## Tuning the mean nearest-neighbour distance of Hg5Te3Se2 (R3m) by biaxial strain in the (001) plane

At what biaxial strain in the (001) plane does the mean nearest-neighbour distance of Hg5Te3Se2 (R3m) come to 2.799 Å, within 0.001 Å? Calculations with PBE in the unnamed plane-wave code will settle this. The calculations are limited to a fixed set of settings, namely 0, +1, +2 and +3 %, and no values in between are available.

The first run, at 0 %, gives 2.776 Å. The value so far is too low. Since stretching a crystal usually moves its atoms apart, the next setting should lie on the side this indicates, and so we take +1 %, which gives 2.785 Å.

The straight line through the two most recent results crosses the target close to +2.6 %. So we run at +3 %, the nearest setting, and get 2.798 Å. That lies within the tolerance of the target, so the search ends here.